Task: find the share of Ge replaced by Si at which ZrGe2 (Cmcm) has a density of 5.032 g/cm³, give or take 0.100 g/cm³. Each run uses PBEsol in VASP. Calculations can be run at 0, 25, 62.5, 75 and 100 %, and at no other setting.

To begin, we take 25 %. This yields 6.813 g/cm³. That is too high. One run cannot show which way to go, so we try a second setting, at 75 %. It gives 5.630 g/cm³. We have not gone far enough. The next run is at 100 %, a step further on. It returns 4.995 g/cm³. The result falls within the tolerance. No further runs are needed. Between the runs, interpolation gives about 98.5 % for exactly 5.032 g/cm³.